## Finding the share of Ga replaced by B at which GaAlN2 (P3m1) reaches a chosen band gap

Our question concerns GaAlN2 (P3m1): for which share of Ga replaced by B is its band gap equal to 2.88 eV, within a tolerance of 0.07 eV? We answer it by calculation, using FLEUR with PBE. The geometry of each crystal was fixed in advance by a relaxation with PBEsol. The calculations can be carried out only at the following settings: 0, 33.3, 66.7 and 100 %.

At 66.7 %, the calculated value is 3.89 eV. We are above the target, and from one result we cannot yet tell the direction. We therefore calculate at 0 % as well, with the result 2.88 eV. With this result the target is met within the tolerance. In total the search required two runs.